## The mean nearest-neighbour distance of Fe2PO5 (I4_1/amd) as a function of biaxial strain in the (001) plane

We look for the biaxial strain in the (001) plane at which the mean nearest-neighbour distance of Fe2PO5 (I4_1/amd) reaches 1.7238 Å, within 0.0007 Å, using PBEsol in VASP 6.6.1. The available settings are -2, -1, 0, +1 and +2 %, and runs are limited to these.

A first run at +1 % returns 1.7308 Å. Next comes 0 %, chosen because stretching a crystal usually moves its atoms apart and the value so far is too high. This run gives 1.7297 Å. The direction was right, so we push on to −1 %, which gives 1.7238 Å. The target of 1.7238 Å is thus met within the tolerance after three runs.